Search over the thickness of a film with (110) faces for a specified density of states near the Fermi level in AlCo (CsCl type)

The aim here is to find the thickness of a film with (110) faces at which AlCo (CsCl type) has a density of states near the Fermi level of 0.69 states/eV per atom, within 0.02 states/eV per atom, using PBE calculations in FLEUR MaX-R8.1. Before these calculations, all structures had been relaxed with PBEsol. Calculations can be carried out only at 6, 8, 10 and 12 Å, so any answer is restricted to these settings.

A first calculation at 6 Å returns 0.84 states/eV per atom. The first run used a setting at the end of the available range, and its result was too high. Only settings on one side therefore remain, and the next to try is 8 Å, which gives 0.70 states/eV per atom. This lies within the tolerance, so the search ends.